**Choice of biaxial strain in the (001) plane for a target in-plane stress of NbAlO4 (Pbcn)**

The in-plane stress of NbAlO4 (Pbcn) should reach -5.2 GPa, within 1.0 GPa. The biaxial strain in the (001) plane needed for this is found by PBEsol calculations in the unnamed code. The available settings are limited to -2.4, -1.2, +1.2 and +2.4 %.

Starting at +2.4 %, the result is 8.9 GPa.
As the value is too high and more stretching needs more tensile stress, the next run uses +1.2 %. The result is 4.7 GPa.
A linear estimate from the last two runs gives about -1.6 %. The closest setting available is -1.2 %, which yields -5.0 GPa.
This is within tolerance of the target, -5.2 GPa, and the search ends after three runs.